Which pressure gives BaLa2TiO6 (R32) the lattice parameter c we want

At what pressure does the lattice parameter c of BaLa2TiO6 (R32) come to 16.0796 Å, to within 0.0600 Å? I looked for it with PBE, run in the unnamed code. Any run would have to use one of 0, 2, 4 and 8 GPa.

At 0 GPa, the first result is 16.3819 Å. Right now the value is too high. Since pressure usually shortens the lattice parameters, I moved to 2 GPa. The value there is 16.0562 Å. That is within the tolerance, so the search stops here.